Target: a density of 11.169 g/cm³ for WMo2C3 (P-6m2), give or take 0.010 g/cm³. The setting to find is the pressure. Calculations are done with PBEsol in the unnamed code. The available settings are 0, 3, 6 and 9 GPa. There are no runs at any other setting.

First run, at 6 GPa: 11.342 g/cm³. The value so far is too high. Since pressure raises the density, the next setting to try is 3 GPa, on the side that this points to. It gives 11.258 g/cm³. On a straight line through the last two results, the target sits at about -0.2 GPa. At 0 GPa, the nearest setting, we get 11.172 g/cm³. This lies within the tolerance of the target, and the search is done.

Here are all the runs from above, in the order they were done.

```
pressure (GPa),density (g/cm³)
6,11.342
3,11.258
0,11.172
```